### Finding the pressure at which PbTiO3 (cubic perovskite) reaches a given minimum direct gap

Consider PbTiO3 (cubic perovskite). Calculations with PBE in Quantum ESPRESSO 7.5 are used to find the pressure at which its minimum direct gap equals 1.556 eV, to within 0.006 eV. Only the settings 0, 4, 8, 12 and 16 GPa are open to calculation, so the search proceeds over this list alone.

A first calculation at 4 GPa yields 1.644 eV. We are above the target and do not yet know the direction to move in, so we calculate at 8 GPa as well and get 1.617 eV. A linear estimate from the last two points puts the target at roughly 17.0 GPa, so the next run is at 16 GPa, the nearest setting we can use. It yields 1.558 eV. Since this is close enough to the target of 1.556 eV, no further runs are needed.